At which share of Te replaced by S does the lattice parameter a of Sb4Te3Se3 (C2/m) reach 19.426 Å, within 0.070 Å? Calculations with PET-MAD-S 1.6+D3(BJ) in UPET are used to answer this question. Within this study, a crystal can be computed at 0, 33.3, 66.7 and 100 % only.

The first run, at 100 %, gives 18.985 Å.

Since the first run already used an extreme setting and its result came out too low, there was no choice about the direction of the next step. That step was 66.7 %, with a result of 19.390 Å. That is close enough to the target of 19.426 Å, so the search stops after two runs.